The task is to find, among 14 films that contain oxygen, one whose ionisation energy is 8.2 eV, within 0.2 eV. I calculate candidates one by one with PBEsol in VASP. Earlier calculations give the mean nearest-neighbour distance for each candidate, listed below.

| candidate | crystal structure | film | mean nearest-neighbour distance (Å) |
|---|---|---|---|
| KScO2(11-20) | R-3m | 8.0 Å | 2.20 |
| SiO2(100) | I4_1/amd | 3.5 Å | 1.69 |
| NaClO3(001) | P2_1/m | 6.2 Å | 1.70 |
| TiGeO4(100) | I-4m2 | 7.4 Å | 1.83 |
| BiVO4(001) | I4_1/a | 8.7 Å | 1.83 |
| NbCuO3(11-20) | R-3c | 5.1 Å | 1.86 |
| ZrTiO4(001) | C2/m | 7.2 Å | 1.93 |
| SrO(001) | rock salt | 10.3 Å | 2.48 |
| SnSiO4(010) | P2_12_12 | 9.8 Å | 1.77 |
| TiGe2O6(001) | C2 | 11.6 Å | 1.74 |
| KBrO4(001) | I4_1/a | 9.8 Å | 1.83 |
| Li2GeO3(100) | Cmc2_1 | 9.6 Å | 1.80 |
| TeO2(001) | P4_12_12 | 9.3 Å | 1.89 |
| CaTiO3(100) | Pnma | 5.4 Å | 1.93 |

For films that contain oxygen, earlier results show the ionisation energy mostly falling as the mean nearest-neighbour distance rises. I use this to pick the next candidate. For BiVO4(001), the first candidate, the ionisation energy comes out at 7.2 eV. Since the result lies below the target, I pick SiO2(100), whose mean nearest-neighbour distance is smaller at 1.69 Å. It gives 8.1 eV. This lies within the tolerance, so the search ends with this crystal after two runs.